Finding the pressure that gives Na2O (antifluorite) a wanted band gap

Question: at what pressure is the band gap of Na2O (antifluorite) equal to 2.5 eV, within 0.1 eV? Method: PBE+D3(BJ) calculations with GPAW. Keep in mind that runs can be done at 0, 5, 10 and 15 GPa and nowhere in between.

The search begins at 0 GPa, which gives 2.1 eV. The first result, taken at an end of the range, was too low. That leaves settings on one side only, so we go on with 5 GPa, which yields 2.5 eV. The search is done: 5 GPa gives 2.5 eV, close enough to 2.5 eV. It took two runs.